Candidates from crystals of space group P3m1 for a required volume per atom

The task is to pick out, from 11 crystals of space group P3m1, a crystal whose volume per atom is 10.2 Å³ within 0.9 Å³. Candidates are run one after another with r2SCAN in VASP. Each candidate's mean atomic mass, known beforehand, is listed below.

```
candidate  mean atomic mass (u)
CdPbSe2                  119.39
MgCdSe2                   73.66
Mg2HgAs2                  79.81
HgPb2TeS2                134.45
NbCrCN                    42.73
NbCrN2                    43.23
LaScO3                    46.37
ZrHfSnO6                  53.82
AlIn3As3P                 78.40
Hg3Te2S                  148.17
VBC2                      21.44
```

Guide for the search: among crystals of space group P3m1, the mean atomic mass and the volume per atom have mostly risen together in earlier results, a higher mean atomic mass going with a larger volume per atom.

Began with AlIn3As3P and got 26.3 Å³. The value is too high, so the next pick has a lower mean atomic mass. VBC2, with 21.44 u, gives 9.1 Å³. The value is too low, so the next pick has a higher mean atomic mass. NbCrCN, with 42.73 u, gives 9.7 Å³. Match found: this is the crystal that was looked for. Search closed.